The aim is to find the biaxial strain in the (0001) plane that brings the minimum direct gap of ScInCu2O4 (P-3m1) to 0.945 eV, within 0.009 eV. This is done by a sequence of calculations with PBE in CP2K 2026.2. The settings open to calculation are restricted to -1, 0, +1 and +2 %.

A value of 1.001 eV results from the first run, at 0 %. The result lies above the target, and one run does not indicate the direction of change. A second run is therefore made at +1 %, giving 0.961 eV.

A further step in the same direction is needed, and the run at +2 % gives 0.916 eV. The search ends without a setting that satisfies the tolerance. The target of 0.945 eV is enclosed by the results for +1 % and +2 %, two neighbouring settings, and the smaller deviation is found at +1 %, where the value is 0.961 eV. Linear interpolation places the target at about +1.4 %.

A summary of every run described so far is provided below, with the runs listed in the order in which they were made.

```
strain (%)  minimum direct gap (eV)
0                             1.001
1                             0.961
2                             0.916
```